I looked for the pressure that gives Ta (bcc) a lattice parameter a of 3.23 Å, allowing 0.01 Å either way. The calculations use PET-OMAD-S in UPET 0.3.1. The available runs cover 0, 5, 10 and 20 GPa and nothing in between.

The run at 0 GPa comes out at 3.28 Å. At this point the value was too high, and it is known that pressure usually shortens the lattice parameters. Following that, I tried 5 GPa, which gave 3.25 Å. A straight line through the last two runs reaches the target at about 8.3 GPa. The nearest setting available is 10 GPa, which gives 3.23 Å. That is close enough, so no further runs were needed.

For reference, here are all the runs from this entry, in the order they were made.

| pressure (GPa) | a (Å) |
|---|---|
| 0 | 3.28 |
| 5 | 3.25 |
| 10 | 3.23 |